Among 12 crystals of space group P-4m2, which one has a longitudinal speed of sound of 5.53 km/s? The tolerance is 0.10 km/s. Candidates are calculated one after another with PET-MAD-S 1.6+D3(BJ) in UPET.

For each candidate, the volume per atom is already available from earlier calculations. These values are collected in the following table.

| candidate | volume per atom (Å³) |
|---|---|
| Mg2ZnCdTe4 | 32.04 |
| Al2SbAs | 25.73 |
| GaInSb2 | 31.37 |
| Zn2SeS | 20.78 |
| InAlSb2 | 31.61 |
| LiIn3P2Te2 | 28.45 |
| Ti2Pt2SiGe | 16.92 |
| Al2AsP | 21.38 |
| B2PN | 8.53 |
| Li2Zn2AsP | 15.89 |
| ZnHgS2 | 22.26 |
| In2SbP | 29.59 |

Within crystals of space group P-4m2, the volumes per atom and longitudinal speeds of sound from earlier results mostly move in opposite directions. A larger volume per atom thus points to a lower longitudinal speed of sound. This guides which candidate is tried next. The calculation for Ti2Pt2SiGe comes first. It yields 5.26 km/s. The result falls short of the target. So we choose Li2Zn2AsP, whose volume per atom is smaller at 15.89 Å³. Its result is 5.58 km/s. The tolerance is met by this crystal. The search took two runs in total.